Locating a target ionisation energy for ZnTe (zinc blende) by varying the thickness of a film with (110) faces

For ZnTe (zinc blende), the aim is an ionisation energy of 5.13 eV, within 0.01 eV, and the quantity to be varied is the thickness of a film with (110) faces. The calculations were carried out at the RPBE+D3(BJ) level in PySCF. Structural relaxation had been carried out in advance with PBE. Calculations are, however, available only at 4.4, 6.6, 8.7 and 10.9 Å, so the answer must be drawn from these settings alone.

Starting at 4.4 Å, one obtains 5.37 eV. At the extreme setting tried first, the value came out too high. This leaves only the settings on one side of it, and of these 8.7 Å is the next to be tried, yielding 5.17 eV.

The last step went in the right direction but not far enough, so the next run is at 10.9 Å, further on. It gives 5.13 eV. This agrees with the target of 5.13 eV to within the tolerance, and the search ends after three runs.